We want to find, among 11 crystals of four elements, one with a volume per atom of 19.30 Å³, give or take 0.40 Å³. Candidates are calculated one after another with PBE in the unnamed plane-wave code.

The table below gives the mean atomic mass of each candidate, which is already known.

| candidate | structure | mean atomic mass (u) |
|---|---|---|
| NiPdRu2Si4 | Pm | 59.9 |
| PtSiSnC | P3m1 | 88.5 |
| ZnSnBi2O6 | Cm | 69.8 |
| MnAlCoSi | F-43m | 42.2 |
| HfTiSbP | P-6m2 | 94.8 |
| Ba2NiMoO6 | Fm-3m | 52.5 |
| In2AgAu5O4 | Pm | 115.5 |
| Sc3AlGa2N6 | Cm | 32.1 |
| Sr3Nb2ZnO9 | P-3m1 | 43.9 |
| AlGa2InS6 | Cm | 47.4 |
| ZnGeAsP | P-4 | 61.0 |

Among crystals of four elements, a higher mean atomic mass has mostly gone with a larger volume per atom in earlier results. We use this to choose the next candidate.

We start with Sc3AlGa2N6, which gives 12.75 Å³. This is below the target, so we move to a crystal with a higher mean atomic mass, namely ZnSnBi2O6 (69.8 u), which gives 15.01 Å³. The result is too low. Choosing a higher mean atomic mass, we take HfTiSbP, whose mean atomic mass is 94.8 u, and get 19.45 Å³. The result meets the target of 19.30 Å³, so this is the crystal we wanted.